Finding the strain along the line at right angles to a shortest lattice vector under uniaxial stress at which Al4TeSe2S (single layer) reaches a target minimum direct gap

At which strain along the line at right angles to a shortest lattice vector under uniaxial stress does the minimum direct gap of Al4TeSe2S (single layer) reach 1.47 eV, within 0.01 eV? We answer this with PBEsol+D3 calculations in GPAW 26.7.0. Only a fixed set of settings can be used. These are 0, +1, +2 and +4 %.

We start at 0 %. The result is 1.40 eV. The first setting lies at the end of the range. Its value is too low. So the search continues on the one side that is left, with +1 %. This gives 1.44 eV. We draw a straight line through the last two results. It meets the target near +1.8 %. We run at +2 %, the closest setting, and get 1.48 eV. The result lies within the tolerance of the target value. We stop.

All runs described above are listed here in order.

| strain (%) | minimum direct gap (eV) |
|---|---|
| 0 | 1.40 |
| 1 | 1.44 |
| 2 | 1.48 |